**Searching crystals that contain iodine for a chosen volume per atom**

Task: among 12 crystals that contain iodine, find one whose volume per atom is 25.93 Å³, within 0.90 Å³. The volume per atom comes from PET-MAD-S 1.6 calculations in UPET, done one at a time.

For each candidate, the mean atomic mass is already available:

| candidate | mean atomic mass (u) |
|---|---|
| NaAgICl (P4/mmm) | 73 |
| Pb4CI4 (I4/mmm) | 150 |
| NaAg3I4 (P-43m) | 107 |
| CsCdI2Br (Pmmm) | 116 |
| Cs2SnPbI6 (P4/mmm) | 135 |
| CsRbBa2I6 (Pmn2_1) | 125 |
| KPtS6I (P312) | 61 |
| Cs3RbI4 (Im-3m) | 124 |
| Cs2TeI6 (Fm-3m) | 128 |
| Cd2IBr3 (P-6m2) | 99 |
| Li2ICl (P3m1) | 44 |
| RbTlPb2I6 (P4/mmm) | 147 |

The search relies on a trend seen in earlier results for crystals that contain iodine. Those with a higher mean atomic mass mostly have a larger volume per atom.

The first calculation, for CsCdI2Br, gives 38.87 Å³. The result is above the target. A crystal with a lower mean atomic mass is next, NaAgICl at 73 u, and it gives 26.61 Å³. That settles it: this is the crystal that was looked for.